The aim is to find the pressure that brings the mean nearest-neighbour distance of Mg2SeS (P3m1) to 2.4233 Å, within 0.0020 Å. We answer this with r2SCAN+D3(BJ) in GPAW. The available settings are limited to 0, 1, 2 and 4 GPa.

A first run at 0 GPa gives a value of 2.4716 Å.

The current value is too high. Since pressure usually brings the atoms closer together, the next run uses 1 GPa and gives 2.4579 Å.

The last two runs define a straight line that meets the target at about 3.5 GPa. We therefore calculate at 4 GPa, the nearest option, which gives 2.4219 Å.

This satisfies the tolerance, and the search concludes.